We want to find, among 12 crystals that contain hafnium, one with a formation energy of −2.9949 eV/atom give or take 0.1000 eV/atom. Each candidate is calculated in turn using GPAW with PBEsol. Each candidate's mean atomic mass is available from the outset and is listed below.

```
candidate              mean atomic mass (u)
Hf2Ga3Au3 (Amm2)                        145
Hf3Co4Ni2Si6 (Fmmm)                      70
ZrHfCo2Ni2Si4 (C2/m)                     62
HfRhSi (P-62m)                          103
HfRh3 (Cu3Au type)                      122
Hf2SiGe (Pmc2_1)                        114
ZrHfTiGeO8 (P222)                        43
HfCoSi (half-Heusler)                    89
ZrHfSiO6 (P222_1)                        44
ZrHfSn2Se8 (C2)                          95
HfTi2NiSi4 (P4/mmm)                      56
HfMoN2 (Pnnm)                            76
```

Among crystals that contain hafnium, a higher mean atomic mass has mostly gone with a higher formation energy in earlier results, and the search uses this to choose candidates. First up is Hf2SiGe. The calculation gives a formation energy of −0.8012 eV/atom. That is too high, so we move to a crystal with a lower mean atomic mass: ZrHfTiGeO8, at 43 u. It gives −2.9814 eV/atom. The result lies within the tolerance, which makes this crystal the answer.